At which share of S replaced by Se does SnS2 (CdI2 type) have a band gap of 0.99 eV? A deviation of up to 0.03 eV is accepted. The search uses r2SCAN+rVV10 calculations run in the unnamed code. Calculations can be performed at 0, 12.5, 50, 87.5 and 100 % and at no other setting.

A first run at 0 % gives 1.73 eV. The first run used a setting at one end of the range. Its result was too high. Only settings on one side now remain. The next run uses 12.5 %. It gives 1.61 eV. By a straight line through the last two points, the target lies near 77 %. 87.5 % is the nearest setting available. It yields 0.97 eV. This value is within the tolerance around the target of 0.99 eV. The search is complete after three runs.